# Tuning the volume per atom of Al2Pt (I4/mmm) by biaxial strain in the (001) plane

The question is which biaxial strain in the (001) plane gives Al2Pt (I4/mmm) a volume per atom of 14.68 Å³, allowing 0.03 Å³. It is settled by PBE calculations in the unnamed plane-wave code. Calculations are available only at the following settings: -3, -2, -1 and 0 %.

The search begins at 0 %, with a result of 15.34 Å³. Given that stretching a crystal usually gives it more volume, and that the present result is too high, the search continues with -2 %. The value there is 14.90 Å³. Drawing a straight line through the two latest results puts the target near -3.0 %. At -3 %, the nearest setting, the result is 14.69 Å³. With that, the result lies within the tolerance, and the search stops after three runs.